The question was at which biaxial strain in its plane the film height of WMoO6 (single layer) would be 6.32 Å, with a tolerance of 0.01 Å. It was answered by runs with PBE in VASP. The runs were restricted to the following settings: -0.8, 0, +0.8 and +1.6 %.

The run at 0 % came first and gave 6.44 Å. The result exceeded the target, but one run alone did not indicate the direction. A second run at +1.6 % gave 6.32 Å. This was within the tolerance, and the search ended.